Tuning the lattice parameter c of AlGaPN (P3m1) by pressure

Which pressure gives AlGaPN (P3m1) a lattice parameter c of 11.65 Å, within 0.01 Å? Runs with PBE+D3 in GPAW are used to find it. Runs are available only at 0, 1.5, 3 and 6 GPa.

The search starts at 0 GPa. The result is 11.68 Å. The last result was too high. The next setting was chosen on the side indicated by a known effect. That effect is that pressure usually shortens the lattice parameters. With 1.5 GPa, the value is 11.64 Å.

No further runs are needed. The tolerance is met. The runs, interpolated, reach exactly 11.65 Å at about 1.12 GPa.